To find which of 10 films with (100) faces reaches a work function of 5.195 eV within 0.050 eV, we ran LDA calculations in VASP 6.6.1, one candidate at a time.

Values of mean nearest-neighbour distance for all candidates were available from earlier calculations:

| candidate | crystal structure | film | mean nearest-neighbour distance (Å) |
|---|---|---|---|
| TiAl3(100) | I4/mmm | 3.8 Å | 2.66 |
| FeCoNi(100) | – | 12 Å, Co at the surface | 2.38 |
| MgSn(100) | – | 11 Å, Mg at the surface | 2.90 |
| Al2W(100) | Cmmm | 5.5 Å | 2.66 |
| LaPd2Sb2(100) | P4/nmm | 9.2 Å | 2.69 |
| PdPtSi2(100) | Pmn2_1 | 5.3 Å | 2.37 |
| Ni5Pd2(100) | C2/m | 12.5 Å | 2.41 |
| Ca2CuCl2O2(100) | I4/mmm | 7.6 Å | 2.24 |
| ZrPtSi2(100) | Pmn2_1 | 4.1 Å | 2.49 |
| Sc2Ni2Sn(100) | P4/mbm | 3.5 Å | 2.44 |

We used a trend from earlier results for films with (100) faces: those with a larger mean nearest-neighbour distance mostly have a smaller work function.

A first calculation for FeCoNi(100) gave 5.403 eV. Since the result was too high, we chose Sc2Ni2Sn(100), with a larger mean nearest-neighbour distance (2.44 Å). Its result was 3.473 eV. This was too low, so a crystal with a smaller mean nearest-neighbour distance came next: Ni5Pd2(100), whose mean nearest-neighbour distance is 2.41 Å. It gave 5.197 eV. It was within the tolerance, so this crystal was the one sought and the search stopped.